Locating a wanted Debye temperature among crystals that contain tin

The task is to find, among 10 crystals that contain tin, the one with a Debye temperature of 144.0 K within 6.0 K. Calculations with PET-MAD-S 1.6 in UPET treat the candidates one by one.

Earlier calculations provide the volume per atom of every candidate. The table shows these values.

\begin{tabular}{lr}
\hline
candidate & volume per atom (Å³) \\
\hline
SiGeSn2 (R3m) & 28.2 \\
InAuSn2 (P-3m1) & 26.4 \\
SiGe3Sn2 (Imm2) & 26.1 \\
CdSnBi2 (I-42d) & 38.2 \\
Cd2SnPb2S5 (R3m) & 23.6 \\
Si9GeSn6 (R3m) & 25.5 \\
Cu5AuSn6 (C2/m) & 19.4 \\
TiSnO3 (P2\_1/m) & 14.6 \\
ZnSnSbAs (P-4) & 28.2 \\
BaPtSn (P2\_13) & 30.5 \\
\hline
\end{tabular}

For crystals that contain tin, earlier results link a larger volume per atom to a lower Debye temperature in most cases. The choice of the next candidate follows this trend.

Starting with Cu5AuSn6, the search obtains 222.0 K. That is too high, so the next candidate has a larger volume per atom: InAuSn2, with a volume per atom of 26.4 Å³. It gives 143.5 K. The search ends here, after two runs, with this crystal as the answer.